At which biaxial strain in the (0001) plane does TaW3SeS7 (P3m1) reach a density of 8.0 g/cm³, within 0.1 g/cm³? We settle this with rev-vdW-DF2 calculations done in CP2K. The calculations can be done at -3, -1.5, 0, +1.5 and +3 % and at no other settings.

At 0 %, the starting point, the result is 7.6 g/cm³.

Our current value was too low. Physics helps here: stretching a crystal usually lowers its density. That fixes the side of the next setting, -3 %, and the run there gave 8.0 g/cm³.

This lies close enough to the target value of 8.0 g/cm³, so no further runs are needed.